Among 12 crystals of three elements, one with an electronic permittivity of 4.602, within 0.300, was sought. Candidates were calculated one after another with LDA in Quantum ESPRESSO. Before these calculations, the structures were relaxed with PBE+D3(BJ). Earlier calculations had already given the band gap for every candidate. These values are shown in the table.

```
candidate  structure  band gap (eV)
LiHO          P4/nmm          4.142
ZrNCl           R-3m          1.700
SrHBr         P4/nmm          3.445
WMoS4          P-6m2          0.733
AlBN2          P-6m2          2.248
RbHO          P2_1/m          2.953
BiBrO         P4/nmm          2.038
ZrPCl           P3m1          1.659
CdH2O2         P-3m1          1.458
LiHO          P2_1/m          4.389
SrHCl         P4/nmm          3.701
SrHI          P4/nmm          2.829
```

Earlier data on crystals of three elements linked a larger band gap with a lower electronic permittivity in most cases. This relation, limited to crystals of three elements, directed the search.

1. Candidate 1, ZrPCl, gave an electronic permittivity of 10.376.
2. Above target, so the search moved to a larger band gap: SrHCl (3.701 eV) gave 3.727.
3. A straight line through the last two results put the target at a band gap of about 3.432 eV. Of the remaining candidates, SrHBr came nearest (3.445 eV) and gave 4.122.
4. Linear estimate of the band gap at the target: about 3.134 eV. Nearest remaining candidate: RbHO (2.953 eV). Result: 2.552.
5. The result for RbHO moved away from the target, against the rule of thumb, so the band gap was not all that counted. The search continued. Since the value fell short of the target, AlBN2 was chosen for its smaller band gap of 2.248 eV. Its result was 4.511.

With this result inside the tolerance, the crystal was identified and no further candidates were examined. The search used five runs.